The aim is to find, among 9 crystals of three elements, a crystal whose elastic constant C44 is 64 GPa within 3 GPa. Each candidate is calculated in turn with PET-MAD-S 1.6 in UPET 0.3.1. The following values of mean nearest-neighbour distance for the candidates come from earlier calculations.

```
candidate  structure  mean nearest-neighbour distance (Å)
Ge4Pb7C3         R3m                               2.4975
Hg5Te4S       I4/mmm                               2.8656
Ti2TaMo3      P4/mmm                               2.7587
TiWN            P31m                               2.0680
KAgBr2         P-3m1                               3.0132
YNi2Si2       I4/mmm                               2.4363
TiAl2Cu        P-6m2                               2.6348
ScInO3      P6_3/mmc                               2.0834
CdSiBi2         P3m1                               2.7346
```

Earlier results for crystals of three elements show that those with a larger mean nearest-neighbour distance mostly have a lower elastic constant C44, and this guides the choice. Calculated first, TiWN gives an elastic constant C44 of 123 GPa. Since the value is too high, Ge4Pb7C3 follows, with its larger mean nearest-neighbour distance of 2.4975 Å. The result is 22 GPa. The result is too low. Next is ScInO3, whose mean nearest-neighbour distance is smaller at 2.0834 Å, and it gives 66 GPa. Its result matches the target of 64 GPa within the tolerance, and the search stops after three runs.